## Tuning the lattice parameter c of Zn3Hg2Te3S2 (Cm) through the share of Zn replaced by Mg

At which share of Zn replaced by Mg does the lattice parameter c of Zn3Hg2Te3S2 (Cm) reach 17.7264 Å, within 0.0300 Å? We answer this with PBEsol calculations in VASP. The choice is restricted to the settings 0, 33.3, 50, 83.3 and 100 %, since runs are possible at these values only.

Our first run is at 83.3 % and gives 18.0455 Å.

Since the result is too high and the direction is not yet known, a second run at 33.3 % is needed. It yields 17.7444 Å.

Since this lies within the tolerance, no further runs are needed.